The aim is to find, among 13 crystals of space group P-6m2, one with a maximum zone-centre phonon frequency without LO shift of 286 cm⁻¹, within 40 cm⁻¹. Candidates are calculated one after the other with optB88-vdW in SIESTA. Previous calculations provide the following volume per atom for the candidates.

```
candidate  volume per atom (Å³)
TaNbC2                   11.711
TaWN2                    10.709
TaNbN2                   11.006
WSeO                     15.907
B2PN                     12.590
TaCrS4                   18.183
TaNbP2                   16.193
InBN2                    12.373
WMoSe4                   21.378
WMoS4                    18.436
BN                        8.820
WMoTe4                   26.872
WMoO4                    11.463
```

Previous results on crystals of space group P-6m2 indicate that the maximum zone-centre phonon frequency without LO shift is mostly lower when the volume per atom is larger. This trend directs the search.

The search starts with WSeO, which gives 659 cm⁻¹.

The value is too high. The candidate WMoSe4 has a larger volume per atom, 21.378 Å³, and its result is 334 cm⁻¹.

Too high. A crystal with a larger volume per atom is chosen, WMoTe4 (26.872 Å³), and gives 270 cm⁻¹.

The crystal meets the criterion, so no further candidate is needed. Total: three runs.